This entry looks for a mean nearest-neighbour distance of 2.3142 Å, to within 0.0300 Å, among 13 crystals that contain ruthenium, calculating one candidate at a time with r2SCAN+D3(BJ)-ATM in the unnamed code.

The mean atomic mass of each candidate is already known and is listed below.

```
candidate           mean atomic mass (u)
RuSe2 (Pa-3)                        86.3
RuO2 (rutile)                       44.4
Ru3WO8 (Immm)                       51.3
NbIrRu2O8 (Imm2)                    51.3
LaDyRu6B3C (P-6m2)                  79.4
RuSi (P2_13)                        64.6
PtRu2 (Immm)                       132.4
Ru2B3 (P6_3/mmc)                    46.9
RuWN2 (P3m1)                        78.2
RuSe2 (CdI2 type)                   86.3
TiV2RuO8 (Imm2)                     31.6
RuC3Br2O3 (C2/m)                    38.3
LaRu4P12 (Im-3)                     53.8
```

Previous data on crystals that contain ruthenium link a higher mean atomic mass to a larger mean nearest-neighbour distance in most cases, and that steers which candidate comes next. A first calculation on PtRu2 returns 2.6373 Å. With the value too high, RuSe2 (Pa-3) comes next for its lower mean atomic mass of 86.3 u, and it gives 2.4718 Å. A linear estimate from the last two results places the target near a mean atomic mass of 42.4 u. The closest remaining candidate is RuO2 (44.4 u), which gives 1.9317 Å. The two most recent results, joined by a straight line, point to a mean atomic mass of roughly 74.1 u. RuWN2, with 78.2 u, is the nearest remaining candidate, and its calculation gave 2.0659 Å. Below target, so the next pick is LaDyRu6B3C, whose mean atomic mass, 79.4 u, is higher. Result: 2.3034 Å. Found it. This crystal meets the tolerance after five runs.